## Locating the biaxial strain in the (110) plane at which YGaN2 (P-4m2) attains a required volume per atom

The aim here is to find the biaxial strain in the (110) plane for which YGaN2 (P-4m2) has a volume per atom of 15.239 Å³, to within 0.010 Å³. Calculations were carried out with SIESTA 5.4.2 at the PW91 level. Runs are available at -0.75, 0, +0.75 and +1.5 % and at no other settings.

The first run, at 0 %, gives 15.124 Å³. Because stretching a crystal usually gives it more volume, a result that is too low points towards +1.5 %. The calculation at that setting gives 15.240 Å³. With the target of 15.239 Å³ now matched within the tolerance, the search ends after two runs. Interpolated between the calculated settings, the exact value 15.239 Å³ lies at approximately +1.487 %.